Locating a wanted change in volume per atom among point defects in crystals that contain gallium

Among 11 point defects in crystals that contain gallium, the search looks for a change in volume per atom of 1.3 %, within 0.1 %. Each candidate receives its own calculation with LDA in GPAW. Each candidate already has a calculated distance to the site's neighbours from earlier work, listed here:

```
candidate   crystal structure                                            defect  mean distance to neighbours (Å)
AlGa2AsP2                P3m1                        Te-doped, cell of 24 atoms                             2.65
AlGa4Sb5                  R3m                        Te-doped, cell of 30 atoms                             2.73
GaAlAs2                    Cm                                          12.5% Si                             2.40
Cr2GaC               P6_3/mmc                                             25% N                             1.91
Ga2Cu                  P4/mmm                        Pt-doped, cell of 24 atoms                             2.67
Ga5BP6                   P3m1                         S-doped, cell of 36 atoms                             2.39
GaInSb2                   R3m                                            25% Sn                             2.82
GaSb              zinc blende                                          12.5% Ag                             2.61
Y2Ga8Co                P4/mmm                                          12.5% In                             2.98
GaInAs2                   R3m  25% Sn, +0.8% biaxial strain in the (0001) plane                             2.65
AlGaIn4As6               P3m1                        Si-doped, cell of 36 atoms                             2.39
```

For point defects in crystals that contain gallium, earlier results link a larger distance to the site's neighbours to a larger change in volume per atom in most cases. The choice of the next candidate follows this trend. The first result, for Y2Ga8Co with 12.5% In, is 3.5 %. That is too high, so the next candidate has a smaller distance to the site's neighbours: GaSb with 12.5% Ag, with a distance to the site's neighbours of 2.61 Å. It gives 0.2 %. A straight line through the last two results puts the target at a distance to the site's neighbours of about 2.73 Å. Among the remaining candidates, Te-doped AlGa4Sb5 comes nearest (2.73 Å) and gives 1.4 %. This crystal meets the target of 1.3 %, so no further candidate follows.